Sought is the crystal among 11 crystals of three elements with a band gap of 3.614 eV, within 0.100 eV. The band gap is calculated one candidate at a time with LDA in ABINIT 10.8.3. Structures relaxed beforehand with r2SCAN were used.

The candidates are listed with their known mean atomic mass.

| candidate | mean atomic mass (u) |
|---|---|
| SrSnO3 (cubic perovskite) | 50.87 |
| TaHO2 (P4/mmm) | 53.49 |
| Li2HfN2 (P-3m1) | 44.08 |
| ZrVN2 (R-3m) | 42.55 |
| Zn3MoN4 (Pmn2_1) | 43.51 |
| AlBN2 (P3m1) | 16.45 |
| Mg3SeS2 (P3m1) | 36.00 |
| SrPtSi3 (I4mm) | 73.39 |
| Si22SnC (Amm2) | 31.19 |
| VWN2 (P-6m2) | 65.70 |
| Ca2AuP (Heusler) | 77.03 |

Earlier results for crystals of three elements show that those with a higher mean atomic mass mostly have a smaller band gap. This is used to guide the choice of candidates.

1. A band gap of 0.263 eV is obtained for Si22SnC, the first candidate.
2. The result is too low. AlBN2, whose mean atomic mass is lower at 16.45 u, follows and gives 3.611 eV.

The search among the crystals ends here, since this one fulfils the condition.